I looked for the biaxial strain in the (111) plane at which the mean nearest-neighbour distance of Cs2AgBiCl6 (Fm-3m) hits 2.923 Å (tolerance 0.003 Å), using r2SCAN in VASP. Runs are only available at -3.6, -2.4, -1.2 and 0 %.

I started at -2.4 % and got 2.885 Å. Stretching a crystal usually moves its atoms apart. With the current value too low, that points to 0 %, and the run there gives 2.921 Å. That is close enough, so the search stops after two runs.